Calculations with r2SCAN in the unnamed code, done one candidate at a time, were used to find which of 10 crystals that contain beryllium has a maximum zone-centre phonon frequency without LO shift of 486.6 cm⁻¹, within 10.0 cm⁻¹.

Known beforehand for each candidate is its mean atomic mass:

```
candidate            mean atomic mass (u)
Be2AlCuS4 (I-42m)                      30
BeCd3S4 (I-42m)                        59
Be2GaCuS4 (I-42m)                      35
BeHg2S3 (Imm2)                         84
BeTeO4 (I-4)                           33
BeAl2SiAs4 (I-42m)                     49
BeCu2 (cubic Laves)                    45
ZnBeGe2N4 (I-4)                        34
Be2InCuS4 (I-42m)                      41
Be4SeS3 (P-43m)                        26
```

For crystals that contain beryllium, previous results show a trend: higher mean atomic mass, mostly lower maximum zone-centre phonon frequency without LO shift. The choice of candidates follows it.

First candidate: Be2AlCuS4, with a maximum zone-centre phonon frequency without LO shift of 565.5 cm⁻¹. That is above target. Next is Be2InCuS4, with a higher mean atomic mass of 41 u. Result: 547.1 cm⁻¹. The result is too high. BeAl2SiAs4, whose mean atomic mass is 49 u and so higher, gives 501.9 cm⁻¹. Too high. Moving to a higher mean atomic mass, I ran BeCd3S4 (mean atomic mass 59 u) and got 485.9 cm⁻¹. That is close enough to 486.6 cm⁻¹ to be within the tolerance, so this crystal is the one sought.